## Mg3Zn2CdO6 (Pm): search over strain along [010] under uniaxial stress for a target volume per atom

Task: find the strain along [010] under uniaxial stress at which the volume per atom of Mg3Zn2CdO6 (Pm) reached 12.509 Å³, within 0.006 Å³. Calculations were run with r2SCAN in VASP. Runs were possible only at -2.4, -1.6, -0.8 and 0 %.

The series began at 0 %, with a result of 12.527 Å³. Result too high. Because stretching a crystal usually gives it more volume, the search moved to -1.6 %, which returned 12.462 Å³. A linear estimate placed the target at about -0.44 %. The run was made at -0.8 % instead, as the nearest possible setting, and gave 12.496 Å³. No setting met the target of 12.509 Å³. The neighbouring settings -0.8 % and 0 % bracketed it, but neither result was within the tolerance. The closest was -0.8 %, with 12.496 Å³. A straight line between the two results reached the target at about -0.46 %.